At what biaxial strain in the (0001) plane does the volume per atom of BaAlSi (P-6m2) reach 26.45 Å³, within 0.03 Å³? We answer this with calculations using AM05 in SIESTA 5.4.2. Only the following settings are available for runs: -1.5, -1, -0.5 and 0 %.

The run at 0 % comes first and gives 27.01 Å³. The value so far is too high. Since stretching a crystal usually gives it more volume, the next setting should be -0.5 %. The run at -0.5 % gives 26.82 Å³. A straight line through the last two runs reaches the target at about -1.47 %. The nearest available setting is -1.5 %, which gives 26.43 Å³. The value falls within the tolerance, so no further runs are needed. In all, the search took three runs.